This record addresses the following question: at which biaxial strain in the (0001) plane does the volume per atom of LiCoO2 (R-3m) reach 8.868 Å³, within 0.020 Å³? The answer is determined by calculations with MACE-MPA-0 in MACE. Results exist for the settings 0, +1, +2 and +3 % only. Intermediate settings were not computed.

The search begins at 0 %, where the result is 8.500 Å³. As stretching a crystal usually gives it more volume, and the value obtained so far was too low, the search continued with +2 %. The result was 8.747 Å³.

From the last two points, a linear estimate puts the target at roughly +3.0 %. The nearest setting is +3 %, where the result is 8.881 Å³. With this result the target of 8.868 Å³ is met within the tolerance, and the search ends.